For GeTe (single layer), we want the biaxial strain in its plane that gives a minimum direct gap of 0.62 eV within 0.01 eV. Calculations with PBEsol in GPAW settle this. Keep in mind that runs can be done only at -1, -0.5, 0, +0.5 and +1 %.

Our first run is at +0.5 %. It yields 0.78 eV. Too high so far, and with one point the direction is unknown. The run at 0 % gives 0.75 eV. We are closer, but not there yet. Going further, to -0.5 %, gives 0.69 eV. From the last two runs, a linear estimate places the target at about -1.08 %. At -1 %, the nearest available setting, we obtain 0.62 eV. This meets the target of 0.62 eV within the tolerance, so no further runs are needed. In total the search took four runs.